Here I determine, with optB88-vdW calculations in SIESTA 5.4.2, the biaxial strain in the (0001) plane at which Al2O3 (R-3c) has a mean nearest-neighbour distance of 1.850 Å within 0.002 Å. Runs were possible only at -3.6, -2.4, -1.2 and 0 %, so the answer is limited to these settings.

I start at 0 %, which gives 1.877 Å.

The last result was too high. Since stretching a crystal usually moves its atoms apart, the target lies toward −1.2 %, and that run gave 1.864 Å.

A linear estimate gives about −2.5 %. The nearest setting to that is −2.4 %, where the result is 1.851 Å.

This result is within the tolerance, which ends the search after three runs.

I collect the runs from this section in the following table, in chronological order.

```
strain (%)	mean nearest-neighbour distance (Å)
0	1.877
-1.2	1.864
-2.4	1.851
```